Finding the pressure that gives ScGa3N4 (P-6m2) the right lattice parameter c

Calculations with PBE in VASP 6.6.1 are used to track down the pressure at which the lattice parameter c of ScGa3N4 (P-6m2) comes to 8.999 Å, allowing a margin of 0.009 Å. Runs are available at 0, 1.5, 3, 4.5 and 6 GPa and at no other settings.

Starting at 1.5 GPa, the calculation returns 9.085 Å. It is known that pressure usually shortens the lattice parameters. Since the value found so far is too high, the search shifts accordingly to 3 GPa, where the result is 9.041 Å. A linear estimate from the last two runs points to roughly 4.4 GPa, so the next run uses the nearest available setting, 4.5 GPa, and yields 8.999 Å. That falls inside the tolerance, which brings the search to a close.